Goal: an elastic constant C33 of 165.8 GPa, within 10.0 GPa, among 11 crystals that contain oxygen. One candidate per run, calculated with r2SCAN+rVV10 in VASP 6.6.1. Earlier calculations give the formation energy of each candidate:

| candidate | formation energy (eV/atom) |
|---|---|
| WMoO4 (P-6m2) | -2.0915 |
| SnPb3O6 (R3) | -1.4167 |
| NiH2O2 (P-3m1) | -1.1472 |
| ZrHfO4 (I-4m2) | -3.8583 |
| WO3 (P4/nmm) | -2.2744 |
| ZrGeO4 (I-4m2) | -2.7307 |
| ZrSiO4 (I-4m2) | -3.1740 |
| SnO (P4/nmm) | -1.4518 |
| Ge3SnO6 (R3) | -1.5981 |
| MgPbO2 (P4mm) | -1.9425 |
| W3MoO8 (P-6m2) | -2.0865 |

Among crystals that contain oxygen, earlier results show that a higher formation energy mostly goes with a lower elastic constant C33. This guides the choice of candidates. Starting with ZrGeO4, the result is 278.7 GPa. This is too high, so the next candidate has a higher formation energy: MgPbO2, with -1.9425 eV/atom. It gives 11.5 GPa. From a straight line through the last two runs, the target lies near a formation energy of -2.3977 eV/atom. WO3 (-2.2744 eV/atom) is nearest among the rest and gives 216.9 GPa. The last two results give a linear estimate of about -2.1918 eV/atom for the formation energy, so WMoO4, at -2.0915 eV/atom, is next. It gives 65.7 GPa. After four runs, the search stops with no crystal found. The results and the guiding rule place the required formation energy between -2.2744 eV/atom and -2.0915 eV/atom. None of the remaining candidates lies there, and the nearest value obtained is 216.9 GPa, for WO3.